We seek the biaxial strain in the (111) plane at which the in-plane stress of InP (zinc blende) comes to 1.884 GPa, within 0.200 GPa. Each run is a calculation with PBE in GPAW 26.7.0. Only the settings -1.5, -0.75, +0.75 and +1.5 % can be computed.

The search starts at +0.75 %, where the value is 0.963 GPa.

At this stage the value is too low. Because more stretching needs more tensile stress, the search moves to +1.5 %. The result is 1.871 GPa. The tolerance is satisfied. The search therefore ends.